We want the biaxial strain in the (111) plane at which the in-plane stress of Ru (fcc) comes to -3.910 GPa, give or take 0.800 GPa, and we are finding it with PBEsol in SIESTA. We can carry out the calculations at -1, -0.5, +0.5 and +1 %, and at no other settings.

Starting from -1 %, we get -8.052 GPa. Our current value is too low, and more stretching needs more tensile stress. That tells us which side to search, so the next setting was +0.5 %, giving 3.759 GPa. The linear estimate from the two most recent runs is about -0.47 %, so we went to the nearest available setting, -0.5 %. That gives -3.540 GPa. That result falls inside the tolerance, which completes the search.

The runs above are summed up in the table that follows, in the order we ran them.

\begin{tabular}{lr}
\hline
strain (\%) & in-plane stress (GPa) \\
\hline
-1 & -8.052 \\
0.5 & 3.759 \\
-0.5 & -3.540 \\
\hline
\end{tabular}